Using PBE in GPAW, we search for the share of Ge replaced by Si at which the volume per atom of Ge (R-3) equals 20.0 Å³ within 0.2 Å³. Only the settings 0, 12.5, 50, 87.5 and 100 % are available for runs.

The first result, at 100 %, is 18.3 Å³. Since the first run, at an extreme setting, came out too low, settings on only one side are left. Next: 87.5 %, giving 18.7 Å³. A straight line through the last two runs reaches the target at about 47 %. The nearest available setting, 50 %, gives 19.9 Å³. This is within tolerance of the target, so the search ends.